Finding a wanted band gap among crystals that contain gallium

This search asks which of 12 crystals that contain gallium has a band gap of 2.73 eV to within 0.09 eV. Candidates are calculated one by one with HSE06, using VASP 6.6.1.

Here are the mean nearest-neighbour distances of the candidates, from calculations done before.

| candidate | structure | mean nearest-neighbour distance (Å) |
|---|---|---|
| AlGa3In6P10 | C2 | 2.4639 |
| Ga6Cu2As3PTe4 | Fmm2 | 2.4851 |
| GaSb | wurtzite | 2.6538 |
| AlGa3Sb3P | R3m | 2.5134 |
| Ga2CdGeAs4 | I-42m | 2.4693 |
| Ga4CdSb4S | R3m | 2.5790 |
| AlGaAg2S4 | P222_1 | 2.3441 |
| Al3GaRu2 | C2 | 2.5561 |
| Ga2TeSeS | Cc | 2.3885 |
| GaInSb2 | P3m1 | 2.7066 |
| Li2Ga2TeO3 | C2 | 1.9497 |
| YGaN2 | R-3m | 2.2498 |

Among crystals that contain gallium, a larger mean nearest-neighbour distance has in earlier results mostly gone with a smaller band gap, and we use this to pick the next candidate.

The search begins with Al3GaRu2. Its calculated band gap is 0.61 eV.

The result is below the target. Next is AlGaAg2S4, with a smaller mean nearest-neighbour distance of 2.3441 Å, which gives 2.69 eV.

So this is the crystal that matches the target of 2.73 eV, and the search ends.